There are 12 candidates, all of them crystals of space group I4_1/amd. We want one with a band gap of 1.9 eV, accurate to 0.2 eV. The calculations use PBEsol, run in SIESTA 5.4.2. The table lists the mean nearest-neighbour distance of each candidate. These values come from earlier calculations.

```
candidate  mean nearest-neighbour distance (Å)
NaScO2                                   2.113
Sc2C                                     2.255
RuO2                                     1.964
LiAlO2                                   1.908
SrLi4N2                                  2.078
Fe2PSe5                                  2.403
BiO2                                     2.254
Sc2N                                     2.208
LiYO2                                    2.232
LiGaO2                                   1.980
LaAsO4                                   1.848
CsReO4                                   1.961
```

Among crystals of space group I4_1/amd, a larger mean nearest-neighbour distance mostly goes with a smaller band gap. This is known from earlier results. It helps us choose the next candidate. The search begins with LaAsO4, which gives 3.6 eV. Too high. Next comes LiGaO2, with a larger mean nearest-neighbour distance of 1.980 Å. It yields 3.1 eV. From the last two points, a straight line predicts a mean nearest-neighbour distance of roughly 2.297 Å. The nearest remaining crystal is Sc2C, with 2.255 Å. It yields 0.0 eV. A straight line through the last two results puts the target at a mean nearest-neighbour distance of about 2.086 Å. Of the remaining crystals, SrLi4N2 comes nearest, with 2.078 Å. It gives 0.9 eV. Step one is to fix the range. By the search rule and the results so far, the mean nearest-neighbour distance of the wanted crystal lies between 1.980 Å and 2.078 Å. Step two is to compare the untried candidates with this range. No candidate falls within it. The closest result stays with SrLi4N2, at 0.9 eV.